## A target volume per atom among crystals of space group Cmc2_1

The question is which of 11 crystals of space group Cmc2_1 reaches a volume per atom of 11.683 Å³, with a tolerance of 0.800 Å³. r2SCAN calculations in VASP test one candidate at a time.

The table gives the mean atomic mass, already known, for every candidate.

| candidate | mean atomic mass (u) |
|---|---|
| Pd3PtGe4 | 101 |
| Ga3As2P | 65 |
| Zn2CdO3 | 49 |
| Li2GeO3 | 22 |
| RbKTe3 | 101 |
| BaSnPbO4 | 75 |
| WP2 | 82 |
| Pt4Si3Ge | 117 |
| AlGa2N3 | 35 |
| Cd3TeSe2 | 104 |
| HfSi2C3 | 45 |

The choice rests on earlier results for crystals of space group Cmc2_1, in which a higher mean atomic mass mostly comes with a larger volume per atom.

First up is WP2, with a result of 14.781 Å³.

That is too high, so a crystal with a lower mean atomic mass comes next: BaSnPbO4, with 75 u. It gives 16.159 Å³.

Against expectation, the value for BaSnPbO4 moves off target. Other factors besides mean atomic mass play a part, and the search goes on. Since the value is too high, Ga3As2P follows, with its lower mean atomic mass of 65 u. The result is 21.851 Å³.

The result for Ga3As2P moved away from the target, against the rule of thumb, so mean atomic mass is not all that counts. The search goes on. Since the value is too high, AlGa2N3 follows, with its lower mean atomic mass of 35 u. The result is 11.078 Å³.

Its result matches the target of 11.683 Å³ within the tolerance, and the search stops after four runs.